Our goal is a crystal with a density of 4.479 g/cm³, within 0.200 g/cm³, among 13 crystals that contain tin. With r2SCAN in VASP, we calculate one candidate at a time until we find one. The following table shows the known mean atomic mass of all candidates.

| candidate | mean atomic mass (u) |
|---|---|
| HfNi4Sn (F-43m) | 88.66 |
| ZrTiPd2Sn2 (P-4m2) | 98.23 |
| MgSn (rock salt) | 71.51 |
| RbSn2As3O12 (R-3) | 41.09 |
| MoSnS4 (I-4) | 57.15 |
| SrZr2SnO6 (Cmmm) | 48.48 |
| Si14GeSn (Cm) | 36.53 |
| ZrSn2PbO6 (Fm-3m) | 63.18 |
| ZrWSn2Se8 (C2/m) | 95.35 |
| MgAg2SnS4 (Ama2) | 60.87 |
| MoSn2 (P6_222) | 111.12 |
| Mg2SnPBr3 (P4/mmm) | 62.57 |
| Cd2GeSnAsP3 (P1) | 73.00 |

The choice of candidates is guided by earlier results for crystals that contain tin, in which a higher mean atomic mass mostly comes with a higher density.

We start with MoSn2, whose density comes out as 9.460 g/cm³.

The result lies above the target. Following the rule of thumb, we pick a crystal whose mean atomic mass is lower, namely ZrSn2PbO6 (63.18 u), and obtain 7.163 g/cm³.

Because the value is above the target, we look for a lower mean atomic mass and take Si14GeSn (36.53 u). Its result is 2.884 g/cm³.

A straight line through the last two results puts the target at a mean atomic mass of about 46.46 u. Of the candidates left, SrZr2SnO6 is closest, at 48.48 u. It gives 5.774 g/cm³.

From the last two results, a linear estimate gives a mean atomic mass of roughly 43.13 u. Among the candidates left, RbSn2As3O12 is nearest with 41.09 u. The result is 4.628 g/cm³.

This matches the target of 4.479 g/cm³, so the search stops after five runs.